## Selecting among films that contain selenium a crystal with a prescribed ionisation energy

Among 11 films that contain selenium, one is sought whose ionisation energy equals 6.235 eV within 0.060 eV. The candidates are calculated one after the other with LAK in VASP. All calculations use crystal structures that had previously been relaxed with LDA. Earlier calculations provide the band gap for every candidate, as shown below.

| candidate | crystal structure | film | band gap (eV) |
|---|---|---|---|
| PbSe(110) | – | 15 Å, Pb at the surface | 0.5 |
| Ge3Se2O4(101) | – | 7 Å, Se at the surface | 1.2 |
| Bi3SbTe5Se(010) | Cm | 4.3 Å | 1.3 |
| CdSe(10-10) | wurtzite | 14.8 Å | 1.8 |
| BeSe(110) | zinc blende | 5.4 Å | 2.6 |
| Ge2Pb5Se7(110) | – | 15 Å, Ge at the surface | 0.2 |
| Cd2Pb5Se7(110) | – | 15 Å, Cd at the surface | 0.4 |
| Ag2Se(100) | Cmcm | 4.5 Å | 2.1 |
| Sn2Pb5Se7(110) | – | 15 Å, Sn at the surface | 0.5 |
| CdPbTeSe(11-20) | R3m | 8.5 Å | 1.3 |
| Zn3Cd2Se2S3(11-20) | R3m | 5.9 Å | 2.7 |

Among films that contain selenium, a larger band gap has in earlier results mostly gone with a higher ionisation energy, and the search is guided accordingly.

For Bi3SbTe5Se(010), the first candidate, the calculation gives 4.704 eV.

Since the value is too low, a candidate with a larger band gap is chosen, namely Zn3Cd2Se2S3(11-20) (2.7 eV). The calculation gives 6.222 eV.

This crystal is therefore the one sought, and the search ends.